# The band gap of Na2CaSnO4 (C2/m) as a function of biaxial strain in the (010) plane

Using LDA in GPAW, we looked for the biaxial strain in the (010) plane at which the band gap of Na2CaSnO4 (C2/m) comes to 1.89 eV, allowing a deviation of 0.01 eV. All structures were relaxed with PBEsol before these calculations. Calculations are available only at -1.6, -0.8, 0, +0.8 and +1.6 %, so the answer is limited to these settings.

The first run, at 0 %, gives 2.02 eV. The value is above the target, but a single run gives no direction, so we tried +0.8 % next and obtained 1.96 eV. A straight line through the last two runs reaches the target at about +1.73 %. The nearest available setting is +1.6 %, which gives 1.89 eV. With this the target of 1.89 eV is met within the tolerance, and the search is complete.

The table below lists all runs described above, in the order in which they were made.

| strain (%) | band gap (eV) |
|---|---|
| 0 | 2.02 |
| 0.8 | 1.96 |
| 1.6 | 1.89 |